# Films with (10-10) faces: selection by ionisation energy

Target: an ionisation energy of 4.50 eV, within 0.07 eV, among 12 films with (10-10) faces. Each candidate is calculated separately with LDA in CP2K. Structures: relaxed with PBE prior to the calculations reported here.

The candidates and their band gap, taken from earlier calculations:

| candidate | crystal structure | film | band gap (eV) |
|---|---|---|---|
| Sc2InN3(10-10) | P-3m1 | 8.4 Å | 0.31 |
| Al5InN6(10-10) | P31m | 14.4 Å | 2.47 |
| GaN(10-10) | wurtzite | 11.2 Å | 1.43 |
| Mg2Zn3SnSe3S3(10-10) | P31m | 12.1 Å | 1.41 |
| Zn3Si2GeN6(10-10) | P31m | 4.7 Å | 1.03 |
| TiSiC2(10-10) | P6_3mc | 14.0 Å | 0.45 |
| BP(10-10) | wurtzite | 13.8 Å | 0.51 |
| ScInO3(10-10) | P6_3/mmc | 6.0 Å | 1.33 |
| Si(10-10) | P6_3/mmc | 13.3 Å, H-capped | 0.70 |
| MgTe(10-10) | wurtzite | 8.0 Å | 2.32 |
| Al3In3Sb2AsP3(10-10) | P31m | 12.6 Å | 0.62 |
| SiC(10-10) | P6_3mc | 5.4 Å, H-capped | 3.20 |

Among films with (10-10) faces, a larger band gap mostly goes with a higher ionisation energy, according to earlier results. The choice of the next candidate follows this trend.

Starting with Al5InN6(10-10) gives 6.28 eV. The result is too high. Sc2InN3(10-10), with a smaller band gap of 0.31 eV, follows and gives 4.12 eV. A straight line through the previous two results gives a band gap of about 0.69 eV for the target. Next is Si(10-10) (0.70 eV), the nearest remaining, with 4.47 eV. With a deviation from 4.50 eV inside the tolerance, this crystal is the one sought.